This section searches 15 crystals that contain indium for a formation energy of −1.211 eV/atom ± 0.100 eV/atom. Calculations use PBEsol in VASP, one candidate at a time.

Values of the mean nearest-neighbour distance, known from earlier calculations, are:

```
candidate     structure  mean nearest-neighbour distance (Å)
Sc2AlInN4           R3m                                 2.19
In2Cd3Ag3          Fmmm                                 3.00
Sc2AlInO6            R3                                 1.98
InSbOF5            C2/m                                 1.98
InAuSn           P4/nmm                                 2.86
Al2In5Sb2As5        R3m                                 2.59
ScInSi2O7          C2/c                                 1.72
Ga3In3As5P           P1                                 2.47
MnCr3GaIn          P4mm                                 2.46
ZnIn2GeO6          I4/m                                 1.94
ScGaIn2N4          P3m1                                 2.05
Al2GaIn2Sb5          Cm                                 2.69
Al3In2As5         I-4m2                                 2.50
YSc3AlInAs6        Pmm2                                 2.72
InNO3               R3m                                 1.58
```

The choice of the next candidate follows a trend seen in earlier results for crystals that contain indium: a larger mean nearest-neighbour distance mostly comes with a higher formation energy.

For Al2GaIn2Sb5, the first candidate, the calculation gives −0.089 eV/atom. The result exceeds the target. The next choice, Sc2AlInN4, has a smaller mean nearest-neighbour distance of 2.19 Å and gives −1.270 eV/atom. This crystal is the one that was looked for.